### The biaxial strain in the (0001) plane at which Si5GeSnC5 (R3) attains a prescribed density

The density of Si5GeSnC5 (R3) is to be brought to 4.387 g/cm³, within 0.020 g/cm³, by choosing the biaxial strain in the (0001) plane. Calculations use PET-OMAD-S in UPET. Only the settings -2, -1, 0, +1 and +2 % are available for calculation.

A first calculation at +1 % gives 4.230 g/cm³. The search has so far given a value that is too low. We used the fact that stretching a crystal usually lowers its density to choose the next setting. That setting is -1 %. The result is 4.378 g/cm³. The target is met within the tolerance. The search ends with this run.